Calculations with B3LYP in VASP are used to find the pressure at which SrTi2GeO6 (P4/mmm) has a minimum direct gap of 3.949 eV. A deviation of up to 0.004 eV is accepted. Before these calculations, the structures had been relaxed with PBEsol. A run can be set up at 0, 2, 4 and 6 GPa, but not at any other setting.

The first setting is 0 GPa, and it gives 3.887 eV. An end setting was tried first, and the value it gave lies below the target. The remaining candidates are therefore all on one side. 4 GPa is next and yields 3.950 eV. This result is close enough to the target, so no further run is needed. Between the runs, the value would be exactly 3.949 eV at about 3.94 GPa, by interpolation.